**Searching tantalum-doped crystals that contain oxygen for a target maximum gap near the Fermi level**

Which of 10 tantalum-doped crystals that contain oxygen has a maximum gap near the Fermi level of 0.8 eV, within 0.1 eV? This is found by calculations with PBE in Quantum ESPRESSO 7.5, one candidate at a time.

Values of change in volume per atom from earlier calculations are available for all candidates. They are shown here.

```
candidate  crystal structure                      defect  change in volume (%)
WMoO6                 P4/nmm  Ta-doped, cell of 32 atoms                 0.604
KLiNb2O6                  R3  Ta-doped, cell of 30 atoms                 0.090
Zr3HfO8                 Amm2  Ta-doped, cell of 24 atoms                −0.672
Hf3TiO8                P-43m  Ta-doped, cell of 48 atoms                 0.493
WO3                     Im-3  Ta-doped, cell of 32 atoms                 1.203
SnPb2O4             P4_2/mbc  Ta-doped, cell of 28 atoms                 0.434
Ba2ZrTiO6              Fm-3m  Ta-doped, cell of 40 atoms                 1.166
BaTiO3                   R3m  Ta-doped, cell of 35 atoms                −1.388
GeSn3O8                 Immm  Ta-doped, cell of 24 atoms                 1.058
HfWO5                   Pmma  Ta-doped, cell of 28 atoms                 1.457
```

Earlier results for tantalum-doped crystals that contain oxygen show that those with a larger change in volume per atom mostly have a smaller maximum gap near the Fermi level. This is used to guide the choice. The first choice is Ta-doped SnPb2O4, with a result of 1.9 eV. The result is too high. A larger change in volume per atom is therefore sought. Ta-doped Ba2ZrTiO6 is chosen (1.166 %), and it gives 2.5 eV. The rule of thumb fails for Ta-doped Ba2ZrTiO6. Its result lies further from the target. The change in volume per atom alone is not enough. The search proceeds. To bring the result down, we look for a crystal with a larger change in volume per atom. Ta-doped HfWO5, at 1.457 %, gives 0.8 eV. The crystal sought has therefore been found.